Task: find the biaxial strain in the (001) plane at which the volume per atom of Al5GaP3N3 (Cm) reaches 14.73 Å³, within 0.02 Å³. Calculations use PBEsol in VASP. Results can be obtained only for -1, -0.5, 0, +0.5 and +1 %.

The first run is at 0 %. It gives 14.81 Å³.

It is known that stretching a crystal usually gives it more volume. The value is too high, so -1 % is the next setting. It gives 14.63 Å³.

The last two points, joined by a straight line, hit the target near -0.44 %. Next run: -0.5 %. Result: 14.72 Å³.

That meets the target of 14.73 Å³ within the tolerance. No further runs are needed.